## Screening crystals that contain tin for a target effective electron mass

This workflow searches 8 crystals that contain tin for one whose effective electron mass equals 0.317 mₑ to within 0.005 mₑ, calculating candidates one after another with PBE in PySCF 2.15.1. Structural relaxation was carried out earlier with PBEsol, and the relaxed structures served as input for these calculations.

Earlier calculations already provide the minimum direct gap for every candidate, and these values are collected in the following table.

| candidate | minimum direct gap (eV) |
|---|---|
| GeSnSeS3 (P1) | 1.838 |
| SnO2 (P3_121) | 1.928 |
| ZrSnO3 (P4mm) | 2.083 |
| Cs2BaSnI6 (P4/m) | 1.466 |
| SiGeSn2O8 (Cmmm) | 1.283 |
| Cs2SnPbCl6 (P4/mmm) | 1.109 |
| Ca2TiSnO6 (Pmm2) | 3.285 |
| SnC (zinc blende) | 1.777 |

Among crystals that contain tin, earlier results show that those with a larger minimum direct gap mostly have a larger effective electron mass. This guides the choice of the next candidate. Starting the search, ZrSnO3 is calculated first and gives 0.329 mₑ. Since the result lies above the target, a crystal with a smaller minimum direct gap is taken next: SnO2, at 1.928 eV, which gives 0.331 mₑ. The result for SnO2 moved away from the target, against the rule of thumb, which shows that minimum direct gap is not all that matters. The search continues. Since the result lies above the target, a crystal with a smaller minimum direct gap is taken next: GeSnSeS3, at 1.838 eV, which gives 0.315 mₑ. With this value the crystal meets the requirement, and no further candidates need to be calculated.